SiSn (Cm): share of Si replaced by Pb required for a given lattice parameter c

Calculations with PET-OMat-S in UPET were used to find at which share of Si replaced by Pb the lattice parameter c of SiSn (Cm) came to 7.5864 Å, within 0.0500 Å. At no setting other than 0, 25, 50, 75 and 100 % was a run possible.

The run at 0 % came first and gave 7.4425 Å.

The value from the first run was too low, and that run had already used a setting at the limit of the range. This left settings on one side only. The run with 25 % gave 7.6720 Å.

The results for the neighbouring settings 0 % and 25 % lay on either side of 7.5864 Å, and both were outside the tolerance. The closest was 7.6720 Å, obtained with 25 %. Interpolating linearly between the two results gave about 16 % for the target.